# Search over biaxial strain in the (001) plane for a given strain normal to the plane of AlGa3In2As6 (Cm)

The question is which biaxial strain in the (001) plane brings the strain normal to the plane of AlGa3In2As6 (Cm) to -0.5 %, with a tolerance of 0.1 %. It is answered with r2SCAN calculations in VASP 6.6.1. The available settings are limited to -2.4, -1.2, +1.2 and +2.4 %.

At -2.4 %, the first calculation gives 1.1 %.

The value so far is too high. Since a crystal that is stretched in a plane usually gets thinner across it, the next setting is +1.2 %, which gives -0.5 %.

This run is within the tolerance. No further settings are tried.